Target mean nearest-neighbour distance of MgAg (CsCl type): scan over pressure

The mean nearest-neighbour distance of MgAg (CsCl type) was to be brought to 2.858 Å, within 0.007 Å, by choice of the pressure. The runs used r2SCAN in the unnamed plane-wave code. No runs were possible between or beyond the listed settings, which were 0, 5, 10 and 15 GPa.

A first run at 5 GPa gave 2.804 Å. The next setting, 0 GPa, was chosen on the side indicated by the fact that pressure usually brings the atoms closer together, as the value so far was too low. It gave 2.862 Å. With this the target was reached within the tolerance. The search took two runs in total.